### Locating a target density of states near the Fermi level within crystals of three elements

From a set of 9 crystals of three elements, a crystal with a density of states near the Fermi level of 0.560 states/eV per atom, within 0.010 states/eV per atom, is to be found by successive PBE calculations with CP2K 2026.2. All calculations were carried out on structures previously relaxed with r2SCAN+D3(BJ). The following table gives the mean atomic mass of each candidate, which is known in advance.

```
candidate        mean atomic mass (u)
TaSnSe4 (P2/m)                 102.59
TaSnS4 (P2/m)                   71.32
TaPtSe4 (P2/m)                 115.32
ZrTaSe4 (P2/m)                  98.01
Sn2CS2 (I4/mmm)                 62.71
ReSeS (P-3m1)                   99.08
NbPtTe4 (P2/m)                 133.06
ZrTaS4 (P2/m)                   66.74
NbPtS4 (P2/m)                   69.37
```

Earlier results for crystals of three elements show that a higher mean atomic mass mostly goes with a higher density of states near the Fermi level, and this trend is used to guide the choice of candidates.

The search begins with ZrTaS4, for which a density of states near the Fermi level of 0.362 states/eV per atom is calculated.

As the result is too low, ReSeS is calculated next, its mean atomic mass of 99.08 u being higher. It yields 0.743 states/eV per atom.

The result lies above the target, and the next candidate is therefore NbPtS4, whose mean atomic mass is lower at 69.37 u. A value of 0.586 states/eV per atom is obtained.

The wanted crystal could not be located among the candidates examined. It is inferred from the results and the governing rule that its mean atomic mass lies between 66.74 u and 69.37 u, a range in which no untried candidate is found. Across the three runs performed, the closest value, 0.586 states/eV per atom, was computed for NbPtS4.